Locating the biaxial strain in the (001) plane that yields the required density in LiAlO2 (P4_12_12)

This entry records a search for the biaxial strain in the (001) plane that brings the density of LiAlO2 (P4_12_12) to 2.524 g/cm³, with a tolerance of 0.005 g/cm³. Each run uses PBE in SIESTA. Results can only be obtained for -1.6, -0.8, 0, +0.8 and +1.6 %.

A first run at 0 % yields 2.514 g/cm³. At this stage the result is too low. It is known that stretching a crystal usually lowers its density, so the search moved to -0.8 %, which gave 2.537 g/cm³. The search ends without a match. Settings -0.8 % and 0 % are neighbours whose results bracket 2.524 g/cm³, yet both fall outside the tolerance. Of the two, 0 % comes closest at 2.514 g/cm³. Linear interpolation puts the target at roughly -0.35 %.